**The volume per atom of PbSe (rock salt) as a function of the share of Se replaced by S**

For PbSe (rock salt), we look for the share of Se replaced by S that brings the volume per atom to 26.2 Å³, allowing a tolerance of 0.1 Å³. Each run is an LDA calculation in Quantum ESPRESSO 7.5. Only the following settings can be computed: 0, 25, 50, 75 and 100 %.

The first run, at 0 %, gives 27.5 Å³. Too high at the first, end-of-range setting. That leaves settings on one side only. The next, 25 %, gives 26.9 Å³.

Fitting a straight line to the last two points, we expect the target at roughly 54 %. The closest available choice, 50 %, yields 26.2 Å³. Since this falls within the tolerance, the search ends after three runs.